Which pressure gives Ti (hcp) the mean nearest-neighbour distance we want?

I want the mean nearest-neighbour distance of Ti (hcp) to come to 2.7892 Å, within 0.0050 Å, and I search for the pressure that achieves this with MEAM calculations in LAMMPS. Keep in mind that the calculations cover just 0, 4, 8, 12 and 16 GPa. Values in between were not computed.

I begin with 0 GPa, which yields 2.8956 Å.
With the value too high, I look at what we know: pressure usually brings the atoms closer together. This points me to 8 GPa, and that run gives 2.8364 Å.
The linear estimate from the last two runs is about 14.4 GPa. I use 16 GPa, the nearest available setting, which gives 2.7895 Å.
That is close enough to 2.7892 Å, and the search ends.